The following runs, performed with PET-OMat-S in UPET, seek the thickness of a film with (11-20) faces that brings the surface energy of GaAgBrN (R3m) to 0.173 J/m², with a tolerance of 0.020 J/m². Calculations are available only at the following settings: 5, 6.6, 8.3 and 10 Å.

Starting at 6.6 Å, the value obtained is 0.304 J/m². The result lies above the target. To establish the direction of the trend, a second run is performed at 10 Å, with the result 0.102 J/m². Since the target falls between the values obtained at 6.6 Å and 10 Å, an intermediate setting, 8.3 Å, is tried next. The result is 0.184 J/m². The deviation from the target is within the tolerance, and the search stops here.